The question addressed here is what biaxial strain in the (0001) plane gives InAlSb2 (P3m1) a volume per atom of 31.39 Å³, within 0.04 Å³. It is answered by a sequence of PET-OMAD-S calculations in UPET 0.3.1. Calculations are available only at the following settings: -1.5, -1, -0.5 and 0 %.

The search begins at -1.5 %, where the result is 31.09 Å³.
So far the result is too low. It is known that stretching a crystal usually gives it more volume. The search therefore moves to -1 %, which yields 31.31 Å³.
The change went the right way but fell short of the target. The setting is therefore moved further, to 0 %, where the result is 31.76 Å³.
The results at -1 % and 0 % bracket the target. A run at -0.5 %, which lies between them, yields 31.53 Å³.
Between the neighbouring settings -1 % and -0.5 % the result passes the target of 31.39 Å³, but neither setting comes within the tolerance. The setting -1 % gives the closest value, 31.31 Å³. Interpolating linearly, the target would be reached at roughly -0.82 %.